## Step by step: choosing the pressure for a wanted maximum zone-centre phonon frequency without LO shift in In2AsP (P-4m2)

We searched for the pressure at which In2AsP (P-4m2) had a maximum zone-centre phonon frequency without LO shift of 300.3 cm⁻¹, allowing a deviation of 0.7 cm⁻¹. All runs used PET-OMAD-S in UPET. We could only run calculations at 0, 0.5, 1 and 2 GPa, so we limited the search to these settings.

We began with a run at 1 GPa, which gave 304.2 cm⁻¹. We were above the target and did not yet know the direction, so we tested 0.5 GPa. The result was 300.6 cm⁻¹. That result fell within the tolerance of the target, and we ended the search after two runs.